### Search for the strain along [111] under uniaxial stress that gives AlNi (CsCl type) a target volume per atom

At which strain along [111] under uniaxial stress does AlNi (CsCl type) have a volume per atom of 11.825 Å³? A deviation of up to 0.020 Å³ is accepted. The search uses PBEsol calculations run in the unnamed code. Only the settings -1.5, 0, +1.5 and +3 % are available for runs.

At 0 %, the first run gives 11.727 Å³.

The current value is too low. It is known that stretching a crystal usually gives it more volume. The next setting is chosen on that basis. The run uses +1.5 %. It gives 11.829 Å³. The tolerance is met. The search concludes with two runs in total.